In this exercise, we look for the share of Cd replaced by Zn at which CdS (zinc blende) has a mean nearest-neighbour distance of 2.436 Å, to within 0.006 Å. The calculations use PET-OMat-S in UPET. Keep in mind that runs exist for 0, 25, 50, 75 and 100 % only.

Our first run is at 100 %. The result is 2.359 Å. With 75 %, the next run gives 2.394 Å. This is the only direction left, because the first run used the last setting at one end of the range and its value was too low. A straight line through the last two runs reaches the target at about 45 %. The nearest available setting is 50 %, which gives 2.424 Å. We are closer now, but still short of the target. Going further to 25 % gives 2.452 Å. Between 25 % and 50 % there is no other setting to try, and the target of 2.436 Å falls between their results. Neither result is within the tolerance. We report 50 % as the closest, with 2.424 Å, and note that a straight line between the two results crosses 2.436 Å at about 39 %.

All runs so far are summarised below, listed in the order in which they were made.

| share replaced (%) | mean nearest-neighbour distance (Å) |
|---|---|
| 100 | 2.359 |
| 75 | 2.394 |
| 50 | 2.424 |
| 25 | 2.452 |